# Screening crystals of two elements by bulk modulus

The task: find, among 12 crystals of two elements, a crystal whose bulk modulus equals 104.9 GPa to within 7.0 GPa. SevenNet-0 calculations in SevenNet handle one candidate at a time. For each candidate, the table gives the volume per atom known from earlier calculations.

```
candidate,structure,volume per atom (Å³)
SiGe7,P-43m,23.169
ZrZn3,Cu3Au type,16.839
MgSn3,Cmmm,26.177
V2Co,I4/mcm,12.698
FeNi2,I4/mmm,10.727
Li5Al4,P-3m1,16.092
NiAg3,Cu3Au type,16.202
Ta6In5,P6_3/mmc,20.509
InSb,zinc blende,36.511
TaMo,CsCl type,16.931
AlCu,R-3m,13.720
Ga2Au,antifluorite,19.966
```

Earlier results on crystals of two elements guide the search. In that group, crystals whose volume per atom is larger mostly have a lower bulk modulus. The first candidate is Ga2Au, and its bulk modulus comes out as 63.1 GPa. The value lies below the target, so the next candidate has a smaller volume per atom: Li5Al4 at 16.092 Å³, giving 38.8 GPa. Contrary to the rule, Li5Al4 lands further from the target, so other factors besides the volume per atom matter. We continue. We need a smaller volume per atom and take FeNi2, with 10.727 Å³. It returns 122.3 GPa. A straight line through the last two results places the target at a volume per atom of about 11.845 Å³. Among the remaining candidates, V2Co comes nearest, with 12.698 Å³, and gives 203.8 GPa. This result for V2Co departs from the target despite its volume per atom, so the rule of thumb has limits. The search goes on. We need a larger volume per atom and take AlCu, with 13.720 Å³. It returns 109.2 GPa. With this the target 104.9 GPa is reached, and this crystal is our answer. The search uses five runs.